Finding a crystal with a chosen effective hole mass among crystals that contain selenium

Among 12 crystals that contain selenium, we look for an effective hole mass of 0.22 mₑ, within 0.02 mₑ. The effective hole mass of each candidate is calculated in turn, with r2SCAN+rVV10 in VASP. Before these calculations, the structures had been relaxed with r2SCAN, which is not the method used for the values here. Before starting, it helps to look at what is already known. The band gap of each candidate has been calculated before and is given below.

```
candidate,band gap (eV)
CdCu2SiTe3Se (Cm),0.637
ZnCd5SeS5 (P2),1.476
Zr2HfPb3Se9 (P3m1),0.392
CaY2Se4 (spinel),2.562
Cd4TeSe2S (P3m1),0.413
LiInSeS (I2_12_12_1),2.385
Zn3Te2Se (P3m1),1.126
ZnGa4CdSe8 (C2),1.891
MgZnSe2 (R3m),2.192
Cd5TeSe2S2 (I-4m2),0.873
Cd4Te3Se (Pmm2),0.931
Al4SeC2S (I-4),1.827
```

Among crystals that contain selenium, a larger band gap has mostly gone with a larger effective hole mass in earlier results. This tells us where to look first.

We begin with MgZnSe2, which gives 0.37 mₑ. That is too high, so we turn to a crystal with a smaller band gap: ZnCd5SeS5, with 1.476 eV. It gives 0.35 mₑ. To bring the result down, we pick a crystal with a smaller band gap, namely Cd5TeSe2S2 at 0.873 eV. The calculation gives 0.28 mₑ. Too high. We therefore choose CdCu2SiTe3Se, with a smaller band gap of 0.637 eV, and obtain 0.21 mₑ. So this crystal fits the target within the tolerance, and we stop here.